# Matching a target density among crystals that contain carbon

The task is to find, among 14 crystals that contain carbon, one with a density of 11.032 g/cm³ ± 0.400 g/cm³. Candidates are calculated one by one with PET-MAD-S 1.6 in UPET.

Known beforehand is the mean atomic mass of every candidate:

```
candidate    structure  mean atomic mass (u)
K2CO3         P6_3/mmc                    23
HfTaCN             R3m                    96
HfWMoC2            R3m                    96
ZrSiC2             R3m                    36
Ta3NbC4           C2/m                    85
Si5Ge6C           P3m1                    49
Si5Ge5Sn2C2        R3m                    55
Ti2AlC        P6_3/mmc                    34
TiTaAlC         P6_3mc                    67
Ti4CN2          I4/mmm                    33
Hf2Mo2CN3        P-6m2                    75
Zr2MoCN2          P3m1                    53
Lu3InC           Pm-3m                   130
Si4Ge3C             Pm                    43
```

Among crystals that contain carbon, those with a higher mean atomic mass mostly have a higher density. Earlier results show this. The search uses it. First comes Si5Ge5Sn2C2, with a density of 4.579 g/cm³. This is below the target. A candidate with a higher mean atomic mass is needed, and HfTaCN (96 u) is chosen. It gives 13.887 g/cm³. A straight line through the last two results puts the target at a mean atomic mass of about 83 u. Of the candidates left, Ta3NbC4 is closest, at 85 u. It gives 12.733 g/cm³. By a straight line through the last two results, the target lies near a mean atomic mass of 69 u. TiTaAlC comes closest among the rest (67 u) and gives 7.978 g/cm³. A straight line through the last two results reaches the target at a mean atomic mass near 79 u. The closest candidate still left is Hf2Mo2CN3 (75 u), which gives 11.252 g/cm³. Hf2Mo2CN3 meets the target with 11.252 g/cm³. That took five runs.